# Pressure as a means of setting the density of states near the Fermi level of NiIrRu2 (P2/m)

This study seeks the pressure that brings the density of states near the Fermi level of NiIrRu2 (P2/m) to 1.136 states/eV per atom, within 0.005 states/eV per atom, by means of LDA calculations with SIESTA 5.4.2. The available runs are restricted to settings of 0, 5, 10 and 20 GPa.

The first run, at 0 GPa, gives 1.192 states/eV per atom.

A result that is too high at the outermost setting leaves only one direction open. The subsequent run therefore used 5 GPa, for which the value was 1.163 states/eV per atom.

A linear estimate based on the last two runs places the target near 9.7 GPa. The closest available setting is 10 GPa, which yields 1.137 states/eV per atom.

The value thus meets the target of 1.136 states/eV per atom within the stated tolerance, and the search ends here after three runs.

A summary of all runs, arranged in the order in which they were made, is provided below.

```
pressure (GPa)  DOS within 0.2 eV of the Fermi level (states/eV per atom)
0                                                                   1.192
5                                                                   1.163
10                                                                  1.137
```